Tuning the density of MgZnGeO4 (Imma) by strain along [100] under uniaxial stress

At which strain along [100] under uniaxial stress does the density of MgZnGeO4 (Imma) reach 5.165 g/cm³, within 0.005 g/cm³? Calculations with rigid-ion Morse in LAMMPS answer this. Calculations can be done for -2, -1, 0, +1 and +2 % and for no other setting.

First run: at +2 %, the value is 5.140 g/cm³.

The current value is too low. The next setting follows from physics, because stretching a crystal usually lowers its density. We choose +1 %. It yields 5.163 g/cm³. The tolerance is met, so the search ends. It took two runs in total.